## Search over biaxial strain in the (001) plane for a target in-plane stress of Mg4Te2SeS (P-42m)

Search over biaxial strain in the (001) plane for Mg4Te2SeS (P-42m). Target in-plane stress: -0.22 GPa within 0.04 GPa. Each run is an LDA calculation in GPAW. The available settings are -1, -0.5, +0.5 and +1 %. No others can be run.

First setting +1 %. The value comes out as 0.37 GPa.

More stretching needs more tensile stress. The value so far is too high. So -0.5 % is tried next. It gives -0.20 GPa. The value is within the tolerance. The target was -0.22 GPa. Runs made: two runs.